Calculations with PBEsol in GPAW 26.7.0 are used to find a biaxial strain in the (11-20) plane for Zn2SeS (P3m1). At that setting, the density should equal 4.67 g/cm³ within 0.01 g/cm³. Only the settings 0, +1, +2 and +3 % can be computed. Values between them are not available.

The search starts at 0 %, which gives 4.84 g/cm³. So far the result is too high. It is known that stretching a crystal usually lowers its density. The search therefore moves to +2 %. The value there is 4.73 g/cm³.

On a linear estimate, the target lies at about +3.1 %. The nearest setting we can use is +3 %. There the value is 4.67 g/cm³. The result is close enough to 4.67 g/cm³. The search is complete after three runs.